Calculations with SevenNet-l3i5, run in SevenNet 0.13.0, are used to find the biaxial strain in the (0001) plane at which Co2Rh (P-3m1) has a mean nearest-neighbour distance of 2.507 Å to within 0.001 Å. The available settings are limited to -1, 0, +1 and +2 %.

The first run, at +1 %, gives 2.501 Å. Because stretching a crystal usually moves its atoms apart, a value that is too low points towards +2 %. That setting yields 2.506 Å. This is within the tolerance, so the search ends.